### Screening crystals that contain aluminium by band gap

To identify, among 9 crystals that contain aluminium, a crystal with a band gap of 3.644 eV to within 0.100 eV, PBE+D3(BJ) calculations in SIESTA 5.4.2 are carried out for one candidate after another.

The volume per atom of every candidate is already known from previous calculations. The values are as follows.

| candidate | structure | volume per atom (Å³) |
|---|---|---|
| AlN | zinc blende | 10.5 |
| Al2GaInSb2As2 | Pmm2 | 27.6 |
| Al2GaSe2S | Cm | 23.8 |
| Al2SeS | P3m1 | 23.1 |
| AlGaSbAs | P3m1 | 26.5 |
| AlAgS2 | P3m1 | 18.2 |
| AlIn7As8 | P-42m | 28.2 |
| Zn2Al3GaO8 | R-3m | 9.9 |
| AlInBi2 | F-43m | 35.6 |

Among crystals that contain aluminium, a larger volume per atom has generally gone together with a smaller band gap in earlier results. The search makes use of this.

For AlGaSbAs, the first crystal calculated, the band gap is 0.000 eV.

Being too low, the result points towards a smaller volume per atom. The choice falls on Zn2Al3GaO8 (9.9 Å³), which gives 3.580 eV.

The target of 3.644 eV is matched to within the tolerance, and the search among the crystals stops here.